Which of 11 crystals that contain ruthenium has a density of states near the Fermi level of 0.354 states/eV per atom, within 0.020 states/eV per atom? The density of states near the Fermi level is calculated for one candidate at a time with LDA in FLEUR. Before these calculations, the structures were relaxed with r2SCAN. The mean atomic mass of each candidate is already known and is listed below.

\begin{tabular}{lr}
\hline
candidate & mean atomic mass (u) \\
\hline
TiRuBi2O6 (C2/m) & 66.3 \\
Al4Co2RhRu (I4/mmm) & 53.7 \\
RhRu9 (P-6m2) & 101.3 \\
Al3NiCuRu (P3m1) & 50.7 \\
TiNbRu2 (P4/mmm) & 85.7 \\
RuSe2 (rutile) & 86.3 \\
Al3Ni2Ru (P4/mmm) & 49.9 \\
Ti3Ru2W (P4/mmm) & 88.3 \\
Nb2Ru3MoSi3 (Amm2) & 74.4 \\
NiRu3 (Pmm2) & 90.5 \\
Ti3Nb2Ru5 (P2/m) & 83.5 \\
\hline
\end{tabular}

In earlier results for crystals that contain ruthenium, those with a higher mean atomic mass have mostly shown a higher density of states near the Fermi level. The search makes use of this.

1. The first calculation, for Ti3Nb2Ru5, yields 0.736 states/eV per atom.
2. The result exceeds the target. The next candidate is therefore Al3NiCuRu, whose mean atomic mass is lower at 50.7 u, and it yields 0.511 states/eV per atom.
3. With the result above the target, Al3Ni2Ru follows, having a mean atomic mass of 49.9 u, which is lower. Its result is 0.371 states/eV per atom.

This crystal meets the target within the tolerance and is the one sought, found after three runs.